The question is which pressure brings the Poisson's ratio of Ga2O3 (R-3c) to 0.310, with a tolerance of 0.001. It is answered with PBEsol calculations in VASP. No runs can be made at settings other than 0, 3, 6 and 12 GPa.

The search begins at 12 GPa, which gives 0.324. The first run used the setting at one end of the range. Its value was too high. Only settings on one side are left, so 6 GPa is next. It gives 0.317. A straight line through the last two runs reaches the target at about 0.0 GPa. The nearest available setting is 0 GPa, which gives 0.310. With this result the target of 0.310 is met within the tolerance, after three runs in total.